**Films with (100) faces screened by ionisation energy**

Goal: an ionisation energy of 5.90 eV, with a tolerance of 0.06 eV. Candidates: 10 films with (100) faces. Method: rev-vdW-DF2 in VASP, one crystal per run. The crystal structures were relaxed beforehand with PBEsol.

For each candidate, earlier calculations have already given the band gap:

| candidate | crystal structure | film | band gap (eV) |
|---|---|---|---|
| Ge2SnPb(100) | Pmn2_1 | 4.4 Å | 0.2 |
| HfTiO4(100) | C2/m | 10.0 Å | 2.0 |
| TiO2(100) | P2_1/c | 9.4 Å | 2.3 |
| AlGa2As3(100) | Imm2 | 10.1 Å | 0.7 |
| Sr2TiSnO6(100) | I4/m | 11.2 Å | 2.6 |
| HfO2(100) | P4_2/nmc | 8.9 Å | 3.1 |
| Zn3CdO4(100) | – | 11 Å, Cd at the surface | 0.7 |
| In2TeS(100) | Pmn2_1 | 6.3 Å | 0.2 |
| LiSiNO(100) | Pca2_1 | 5.2 Å | 3.4 |
| LiSbTe2(100) | P-42_1m | 7.3 Å | 0.8 |

In earlier results on films with (100) faces, band gaps and ionisation energies mostly rise together: a larger band gap, a higher ionisation energy. That guides the choice.

Starting with In2TeS(100) gives 5.11 eV. Too low. A crystal with a larger band gap comes next: LiSbTe2(100), at 0.8 eV. It gives 5.20 eV. The last result is below the target, so the search moves to a larger band gap. HfTiO4(100), with 2.0 eV, gives 6.24 eV. No match was found. Given the rule that guided the search and the values found so far, the band gap of the wanted crystal should fall between 0.8 eV and 2.0 eV. Every untried candidate lies outside that range. The nearest value came from HfTiO4(100), at 6.24 eV.